Finding the pressure that gives NaCoO2 (R-3m) a set band gap

We calculate the band gap of NaCoO2 (R-3m) with PBE in SIESTA 5.4.2 at several values of the pressure until it equals 0.754 eV within 0.005 eV. Runs can be made at 0, 2.5, 5, 7.5 and 10 GPa only.

Start at 7.5 GPa, which gives 0.837 eV.
Too high, so a probe at 10 GPa follows and gives 0.861 eV.
A linear estimate puts the target at about -1.1 GPa, so 0 GPa is next and gives 0.754 eV.
This lies within the tolerance. Done after three runs.